Which strain along [001] under uniaxial stress gives Ti5MoN6 (C2/m) the required density

PET-MAD-S 1.6 calculations in UPET locate the strain along [001] under uniaxial stress that gives Ti5MoN6 (C2/m) a density of 6.11 g/cm³, within 0.01 g/cm³. The available runs cover -3.6, -2.4, -1.2 and 0 % and no settings in between.

A first calculation at 0 % returns 6.06 g/cm³. The current result is too low, and stretching a crystal usually lowers its density. The search therefore tries -1.2 % next and obtains 6.08 g/cm³. We need to go further in the same direction and run -2.4 %, which returns 6.11 g/cm³. This is close enough to 6.11 g/cm³ to meet the tolerance, so no further runs follow.